Finding a crystal with a set maximum zone-centre phonon frequency without LO shift among crystals of space group P3m1 that contain selenium

We have 12 crystals of space group P3m1 that contain selenium and want one with a maximum zone-centre phonon frequency without LO shift of 154 cm⁻¹, allowing 9 cm⁻¹. Calculations with r2SCAN in VASP 6.6.1 are made for one candidate at a time. Earlier calculations have already provided the mean nearest-neighbour distance for all candidates. They are collected in the following table.

| candidate | mean nearest-neighbour distance (Å) |
|---|---|
| Hg4Te3Se | 2.786 |
| CdHg2Te2Se | 2.758 |
| HgPbSe2 | 2.746 |
| Cd3SnTeSe3 | 2.726 |
| Mg2SeS | 2.480 |
| Cd3HgSe4 | 2.662 |
| Cd2HgSeS2 | 2.575 |
| Cd4Te3Se | 2.769 |
| Cd2TeSe | 2.706 |
| Mg3SeS2 | 2.465 |
| BeCd3TeSe3 | 2.525 |
| Cd4TeSe3 | 2.680 |

To choose the next candidate, we use a trend seen in earlier results for crystals of space group P3m1 that contain selenium: where the mean nearest-neighbour distance is larger, the maximum zone-centre phonon frequency without LO shift is mostly lower. We begin with HgPbSe2, for which the calculation gives 167 cm⁻¹. The result is above the target. We therefore try CdHg2Te2Se, with a larger mean nearest-neighbour distance of 2.758 Å, and obtain 164 cm⁻¹. The value lies above the target. Moving to a larger mean nearest-neighbour distance, we calculate Cd4Te3Se, whose mean nearest-neighbour distance is 2.769 Å, and get 183 cm⁻¹. Here the rule of thumb fails: the result for Cd4Te3Se moved away from the target. The mean nearest-neighbour distance alone does not fix the outcome, and we keep searching. Since we are above the target, we choose a crystal with a larger mean nearest-neighbour distance. Hg4Te3Se, at 2.786 Å, gives 159 cm⁻¹. That is close enough to the target of 154 cm⁻¹, so this crystal is our answer.